Wanted is the pressure at which the Grüneisen parameter of Nb (bcc) comes to 1.61, give or take 0.01. The answer comes from calculations with PBEsol in VASP. Results can be obtained at 0, 1.5, 3 and 6 GPa only.

The search begins at 0 GPa, which gives 1.71.

The first run used a setting at one end of the range. Its value was too high. Only settings on one side remain. The next run uses 1.5 GPa. It gives 1.68.

A linear estimate from the last two runs puts the target at about 5.0 GPa. The closest setting on offer is 6 GPa. It gives 1.61.

This is within the tolerance of the target. The search ends with three runs in total.